We search among 15 crystals that contain sulfur for one with a density of 5.5 g/cm³. A difference of 0.1 g/cm³ is allowed. Each candidate is calculated in turn with vdW-DF-C09 in SIESTA.

Each candidate's mean atomic mass is known in advance. It is listed below.

| candidate | mean atomic mass (u) |
|---|---|
| CaSn3Se2S2 (P4/mmm) | 77.28 |
| MoSeS (P6_3mc) | 68.99 |
| NbSn3S8 (P-3m1) | 58.79 |
| Al4Te2SeS (P3m1) | 59.27 |
| Sn3Se2S (P-3m1) | 91.02 |
| BaAg2S2 (P-3m1) | 83.44 |
| Lu2VAsS8 (I-4m2) | 61.02 |
| WS2O (P4/mmm) | 65.99 |
| HgPb2S3 (Immm) | 118.53 |
| Ge2Bi2Te4S (R3m) | 122.85 |
| Ge2SeS3 (P3m1) | 53.40 |
| GeS (Pnma) | 52.34 |
| SnSeS (R3m) | 76.58 |
| Mg4Zn2Te3S3 (Cm) | 58.91 |
| MoS2 (R3m) | 53.36 |

Earlier results hold a useful hint for crystals that contain sulfur. Those with a higher mean atomic mass tend to have a higher density. So the mean atomic mass guides the search. We start with Ge2SeS3. The result is 4.4 g/cm³. The value is below the target. Next comes SnSeS, whose mean atomic mass is higher at 76.58 u. The result is 5.6 g/cm³. This crystal meets the target of 5.5 g/cm³. The search ends after two runs.